At which strain along [0001] under uniaxial stress does Mg6ZnS7 (R-3m) reach a minimum direct gap of 2.229 eV, within 0.004 eV? We answer that by running PBE calculations in VASP 6.6.1. The runs are limited to -1.5, -0.75, 0, +0.75 and +1.5 %, with nothing in between.

At -1.5 %, the result is 2.264 eV. Here the first run already used the outermost setting and landed too high. With only one side left to try, we take 0 %, and the result is 2.227 eV. That's within the tolerance of the target, so we can stop here. To hit 2.229 eV exactly, interpolation between the runs suggests about -0.081 %.